This report tracks a search among 12 crystals of two elements for a Sommerfeld coefficient of 9.318 mJ/(K²·mol of atoms) within 0.400 mJ/(K²·mol of atoms), using PBEsol+DMFT in w2dynamics 1.1.5 on the bands of Quantum ESPRESSO 7.5, one candidate per run. Relaxation of the structures was done earlier, with PBEsol. The DMFT results are for the paramagnetic state at 600 K.

The quasiparticle mass enhancement of each candidate is known from earlier calculations:

```
candidate,mass enhancement
TaCo2 (cubic Laves),1.361
CoRh (Amm2),1.896
TaMo (CsCl type),1.059
HfFe2 (cubic Laves),1.894
Co5Pd3 (Amm2),3.412
NiSe2 (Pa-3),1.318
AgPd3 (Cmmm),1.185
VAl3 (I4/mmm),1.254
Mn3Si (Pm-3n),1.833
CrB2 (P6/mmm),2.000
PtRu (P4/mmm),1.190
Al3Pd5 (Cmmm),1.019
```

For crystals of two elements, earlier results link a larger quasiparticle mass enhancement mostly to a larger Sommerfeld coefficient. The next candidate is chosen accordingly. The first calculation, for Al3Pd5, gives 0.814 mJ/(K²·mol of atoms). Too low. We move to a larger quasiparticle mass enhancement and take Mn3Si (1.833), which gives 8.339 mJ/(K²·mol of atoms). A straight line through the last two results puts the target at a quasiparticle mass enhancement of about 1.939. Of the remaining candidates, CoRh comes nearest (1.896) and gives 9.955 mJ/(K²·mol of atoms). Above target. The next candidate, HfFe2, has a smaller quasiparticle mass enhancement of 1.894 and gives 9.274 mJ/(K²·mol of atoms). This crystal fits the target within tolerance, so the search stops here.